At what strain along [110] under uniaxial stress does the maximum zone-centre phonon frequency without LO shift of WO3 (ReO3 type) reach 582.9 cm⁻¹, to within 3.0 cm⁻¹? We answer this with calculations using PBE in Quantum ESPRESSO 7.5. The setting cannot be varied freely here, because results can be obtained at -3, -2, -1 and 0 % and at no other values.

A first calculation at 0 % yields 549.8 cm⁻¹.

With the first setting taken from one end of the range, the value it gives is too low, and so the search can only continue in one direction. Moving on to −2 %, we obtain 583.9 cm⁻¹.

That is close enough to 582.9 cm⁻¹ to meet the tolerance, and the search is therefore finished.